The search covers 13 crystals of two elements, with a target density of 4.5 g/cm³ and a tolerance of 0.2 g/cm³. Calculations are made with SevenNet-0+D3(BJ) in SevenNet 0.13.0, one candidate at a time. Each candidate is listed below together with its known mean atomic mass.

```
candidate           mean atomic mass (u)
SnO2 (Pbcn)                           50
AlSb (zinc blende)                    74
AsI3 (R-3)                           114
MgBr2 (CdI2 type)                     61
Al4C3 (R-3m)                          21
SiC (wurtzite)                        20
Al2O3 (C2/m)                          20
AlH3 (Pnnm)                            8
BaSe (rock salt)                     108
Si3N4 (P31c)                          20
Sb2Te3 (Pnma)                        125
TiO2 (P4_2/nmc)                       27
WSe2 (P6_3/mmc)                      114
```

Earlier results for crystals of two elements show that those with a higher mean atomic mass mostly have a higher density. This is used to guide the choice of candidates.

The search starts with SnO2, for which 6.9 g/cm³ is obtained. This is too high, so a crystal with a lower mean atomic mass is taken next: AlH3, with 8 u. It gives 1.3 g/cm³. A straight line through the last two results puts the target at a mean atomic mass of about 32 u. TiO2 comes nearest among those left (27 u) and gives 4.5 g/cm³. The crystal sought is thus identified after three runs.